## Screening copper-doped crystals for substitution energy

The aim is a crystal among 11 copper-doped crystals whose substitution energy is 0.7 eV, within 0.1 eV. The substitution energy is obtained with PBE in the unnamed code for one candidate after another.

The following values of distance to the site's neighbours come from earlier calculations on the candidates.

| candidate | crystal structure | defect | mean distance to neighbours (Å) |
|---|---|---|---|
| Pt | fcc | Cu-doped, cell of 27 atoms | 2.7664 |
| VFeB2 | Amm2 | Cu-doped, cell of 28 atoms | 2.2488 |
| MnFe6Co | P4/mmm | Cu-doped, cell of 32 atoms | 2.4891 |
| Co2Ni2Si7Ge | Fmm2 | Cu-doped, cell of 24 atoms | 2.4494 |
| Zn5CdO6 | P3m1 | Cu-doped, cell of 36 atoms | 1.9996 |
| Zr2HfTiO8 | Pm | Cu-doped, cell of 48 atoms | 2.1715 |
| RuSb2 | Pnnm | Cu-doped, cell of 24 atoms | 2.7006 |
| Mg3ZnO4 | P2/m | Cu-doped, cell of 32 atoms | 2.1584 |
| Mg2ZnAg | Heusler | Cu-doped, cell of 32 atoms | 2.8084 |
| Ti2MnNiO6 | R3 | Cu-doped, cell of 40 atoms | 2.2143 |
| AgAu7 | Fm-3m | Cu-doped, cell of 32 atoms | 2.8838 |

Among copper-doped crystals, a larger distance to the site's neighbours has mostly gone with a lower substitution energy in earlier results. The search uses this to pick the next candidate. Cu-doped VFeB2 comes first and gives a substitution energy of 1.5 eV. Too high, so the search moves to a larger distance to the site's neighbours. Cu-doped Co2Ni2Si7Ge, with 2.4494 Å, gives 1.0 eV. A linear estimate from the last two results gives a distance to the site's neighbours of about 2.5698 Å. Of the remaining candidates, Cu-doped MnFe6Co (2.4891 Å) is closest. It yields 0.7 eV. This crystal satisfies the target, and no further candidates are needed.